# Target density of AlCu3 (Fm-3m): search over biaxial strain in the (110) plane

The biaxial strain in the (110) plane at which the density of AlCu3 (Fm-3m) comes to 7.37 g/cm³, within 0.01 g/cm³, is sought. Calculations were performed with SevenNet-0 in SevenNet. No settings other than -1.5, -0.75, 0, +0.75 and +1.5 % were considered in the calculations.

First, a run at 0 % is performed, giving 7.29 g/cm³. The next run used -1.5 %, which gave 7.39 g/cm³. This setting was chosen on the side indicated by physics, since stretching a crystal usually lowers its density and the preceding value was too low. The results at -1.5 % and 0 % bracket the target. A run at -0.75 %, in between, gives 7.34 g/cm³. Between the neighbouring settings -1.5 % and -0.75 % the result passes through the target 7.37 g/cm³, but neither setting gives a value within the tolerance. A straight line through the two results meets the target at about -1.20 %. The closer setting is -1.5 %, with 7.39 g/cm³.

For reference, all runs are collected below in the order in which they were performed.

| strain (%) | density (g/cm³) |
|---|---|
| 0 | 7.29 |
| -1.5 | 7.39 |
| -0.75 | 7.34 |